# Locating a target elastic constant C12 among crystals with the rock-salt structure

The search covers 8 crystals with the rock-salt structure, with an elastic constant C12 of 159.75 GPa, within 5.00 GPa, as the aim. One candidate at a time is calculated with optPBE-vdW in VASP.

The following table gives, for each candidate, the mean nearest-neighbour distance obtained in earlier calculations.

| candidate | mean nearest-neighbour distance (Å) |
|---|---|
| PbO | 2.639 |
| VN | 2.066 |
| MgO | 2.122 |
| CdO | 2.395 |
| SrO | 2.603 |
| BeO | 1.830 |
| CaO | 2.419 |
| BaO | 2.788 |

The choice is guided by earlier results for crystals with the rock-salt structure, in which the elastic constant C12 is mostly lower where the mean nearest-neighbour distance is larger.

The search starts with CaO, which gives 54.98 GPa.

This result is too low, so a crystal with a smaller mean nearest-neighbour distance is taken next: BeO, with a mean nearest-neighbour distance of 1.830 Å. It gives 214.25 GPa.

Drawn through the last two results, a straight line meets the target at a mean nearest-neighbour distance of about 2.032 Å. Nearest among those left is VN, at 2.066 Å. It yields 158.19 GPa.

This crystal is therefore the one sought, found after three runs.